The band gap of YScAlN3 (P3m1) depends on the strain along [0001] under uniaxial stress. Target: 0.222 eV, tolerance 0.006 eV. Each run is a PBEsol calculation in VASP 6.6.1. The calculations cover -2, -1, 0, +1 and +2 %. No other settings are available.

Start at -2 %. Result: 0.159 eV. Too low on the first run, which used an end setting. The remaining settings all lie on one side. Next: 0 %. Result: 0.224 eV. The result is close enough to 0.222 eV. The search ends here, after two runs.